### Tuning the mean nearest-neighbour distance of GaIn3As3P (Pmm2) by strain along [100] under uniaxial stress

Calculations with LAK in VASP are used to find at which strain along [100] under uniaxial stress the mean nearest-neighbour distance of GaIn3As3P (Pmm2) equals 2.5949 Å, within 0.0007 Å. Calculations are available only at -1.5, -0.75, 0, +0.75 and +1.5 %.

The first run, at 0 %, gives 2.5921 Å.
The value found up to this point is too low. Stretching a crystal usually moves its atoms apart, so the search moves to +0.75 %, where the result is 2.5949 Å.
The target is reached within the tolerance, and the search finishes here.